We sought, among 12 crystals of space group I-4, a crystal with an electronic permittivity of 2.6 to within 0.1. Candidates were calculated one after another with r2SCAN using the unnamed code.

Earlier calculations provide the minimum direct gap for all candidates, as summarised below.

| candidate | minimum direct gap (eV) |
|---|---|
| Cd2SiGeN4 | 2.044 |
| LuYV2O8 | 3.056 |
| In2CdTe4 | 1.353 |
| Si4SnC5 | 2.494 |
| Al4SeC2S | 1.874 |
| YV2InO8 | 2.514 |
| LiH2N | 4.078 |
| Na2CuPS4 | 2.507 |
| AlGaCu2S4 | 1.707 |
| GaAg2BS4 | 2.264 |
| Zn4BeSe5 | 2.351 |
| Si5GeN8 | 4.469 |

For crystals of space group I-4, earlier results indicate that the electronic permittivity is mostly lower where the minimum direct gap is larger. The search made use of this relation.

The search started with Na2CuPS4, whose electronic permittivity comes out as 5.0.

To lower the result, we selected a crystal with a larger minimum direct gap: LiH2N, at 4.078 eV. Its calculation yields 2.6.

The result lies within the tolerance, and this crystal is therefore the one sought.